## Crystals that contain phosphorus screened by density

Target: a density of 4.184 g/cm³ within 0.090 g/cm³. Candidates: 11 crystals that contain phosphorus. Calculations: SCAN, VASP, one at a time.

Known in advance, the mean atomic mass of every candidate:

| candidate | structure | mean atomic mass (u) |
|---|---|---|
| Ga2AsP | Pmn2_1 | 61.3 |
| Al3B3SbP2N3 | P31m | 28.3 |
| AlGaPN | Pmm2 | 35.4 |
| Al3AsPN | P3m1 | 33.5 |
| Al3P2N | P3m1 | 26.2 |
| GaInP2 | P-4m2 | 61.6 |
| In3AsP2 | P3m1 | 80.2 |
| InP | P4/mmm | 72.9 |
| GaIn3As3P | Pm | 83.7 |
| ZnGeP2 | I-42d | 50.0 |
| AlGa2In3P6 | P31m | 58.1 |

The choice is guided by earlier results for crystals that contain phosphorus, in which those with a higher mean atomic mass mostly also have a higher density.

First, Al3AsPN. Result: 3.176 g/cm³. Since the last result is too low, the next candidate has a higher mean atomic mass: AlGa2In3P6, at 58.1 u, giving 4.221 g/cm³. This meets the target of 4.184 g/cm³, so the search ends with this crystal.